# On the strain along [100] under uniaxial stress required for a prescribed band gap of Si2GeSnO8 (Immm)

The aim is to identify the strain along [100] under uniaxial stress for which Si2GeSnO8 (Immm) exhibits a band gap of 2.68 eV within 0.01 eV. The calculations employ PBE+D3 as implemented in GPAW. The crystal structures were relaxed beforehand with r2SCAN. In the present work, only the settings -2, -1, 0, +1 and +2 % were accessible to calculation.

A first calculation is made at 0 %, giving 2.60 eV.

The result falls short of the target. As the direction of the dependence is not yet known, a further run at +2 % is performed, yielding 2.45 eV.

A linear estimate from the last two runs gives about -1.1 %. The nearest setting that can be used is -1 %, yielding 2.68 eV.

At -1 %, the result of 2.68 eV satisfies the target of 2.68 eV, concluding the search after three runs.

All runs described above are collected in the table below, in chronological order.

```
strain (%)  band gap (eV)
0                    2.60
2                    2.45
-1                   2.68
```